The task: find, among 12 crystals that contain titanium, a crystal whose bulk modulus is 136.15 GPa, within 5.00 GPa. Each candidate gets its own PET-MAD-S 1.6 calculation in UPET. Earlier calculations give the formation energy of each candidate:

```
candidate      structure  formation energy (eV/atom)
ZrTiSi2           P2_1/m                       -0.87
Ti2TaVSi8           C222                       -0.49
TiSi2Ge4Sn         P-42m                        0.18
Zr2HfTi2N5          Immm                       -1.93
TiTa2NbN4            R3m                       -1.30
Hf3Ti3Si4           Amm2                       -0.80
Ti3TaSi4            Pmmm                       -0.45
ZrHf2TiCu4Si8       I4mm                       -0.48
Ti4SiC3         P6_3/mmc                       -0.99
TiWC                 R3m                       -0.51
TiAl2Rh            P-6m2                       -0.54
Ti2Nb2CN3           Cmmm                       -1.42
```

Earlier results on crystals that contain titanium point to a trend: where the formation energy is higher, the bulk modulus is mostly lower. This trend guides the choice. Our first choice, ZrHf2TiCu4Si8, yields 127.79 GPa. The value is too low. Next comes TiAl2Rh, whose formation energy of -0.54 eV/atom is lower, and it gives 124.57 GPa. TiAl2Rh goes the wrong way. The rule of thumb fails here, and other factors besides the formation energy matter. Since the value lies below the target, we move to a lower formation energy and take Hf3Ti3Si4, at -0.80 eV/atom. It yields 125.46 GPa. We need a higher value, so we choose Ti4SiC3, with a lower formation energy of -0.99 eV/atom. Its result is 190.52 GPa. We fit a straight line to the last two results and read off a formation energy of about -0.83 eV/atom. Next is ZrTiSi2, whose formation energy of -0.87 eV/atom is closest. It gives 133.64 GPa. With this crystal the search is complete after five runs, since it is the one we are looking for.